**Searching among crystals that contain yttrium for a target band gap on the k-point mesh**

Which of 14 crystals that contain yttrium has a band gap on the k-point mesh of 1.55 eV, within 0.10 eV? The band gap on the k-point mesh is calculated for one candidate at a time with PBE+U in VASP. Gaps under 0.1 eV are given as zero. Values of the formation energy are already available for all candidates from earlier calculations and are summarized in the following table.

```
candidate    structure  formation energy (eV/atom)
Sr4Y2Ni2O9        Fmmm                       -2.72
YNb2CoO8          P2/c                       -2.87
YCo3Ni4O12        Im-3                       -1.43
LiYMn3O8          P3m1                       -2.34
La2YCr3O9       P6_3cm                       -2.98
YCrO3             Pnma                       -3.22
Ba2Y2Mn4O11       Cmmm                       -2.77
YV2BiO8          I-4m2                       -2.68
Y2Mn3Ag2O10     I4/mmm                       -2.07
Eu2YMn            Pnma                        0.29
YMnTeO6           C2/c                       -2.42
YMn3Cr4O12        Im-3                       -2.43
SrYCo4O7            C2                       -2.10
Y3Mn2Sb3O14       R-3m                       -2.73
```

Earlier results for crystals that contain yttrium show a tendency for the band gap on the k-point mesh to be smaller when the formation energy is higher. This is used to guide the selection. For Sr4Y2Ni2O9, the first candidate, the band gap on the k-point mesh comes out as 2.14 eV. With the result above the target, we continue with LiYMn3O8, whose formation energy is higher at -2.34 eV/atom. It gives 1.27 eV. From the last two results, a linear estimate suggests a formation energy of about -2.46 eV/atom. We therefore calculate YMn3Cr4O12, whose formation energy of -2.43 eV/atom is the closest left, and obtain 1.58 eV. This crystal matches the target of 1.55 eV within the tolerance and is the one that was looked for.